The question is at which strain along [11-20] under uniaxial stress the band gap of LaY2ScO6 (R3) comes to 4.336 eV, within 0.005 eV. It was answered by calculations with PBE using GPAW 26.7.0. Calculations can be performed only at the following settings: -2, -1, 0, +1 and +2 %.

Initially, a value of 4.327 eV was obtained at 0 %. As the value was too low and the direction of change was not yet known, a second run was made at -2 %. It gave 4.367 eV. Since the target falls between the values obtained at -2 % and 0 %, the next run was placed at -1 %, giving 4.352 eV. The search ended without a suitable setting. The target of 4.336 eV lies between the results for the neighbouring settings -1 % and 0 %, but neither is within the tolerance. The closer of the two is 0 %, with 4.327 eV, and a straight line between the two results reaches the target at about -0.4 %.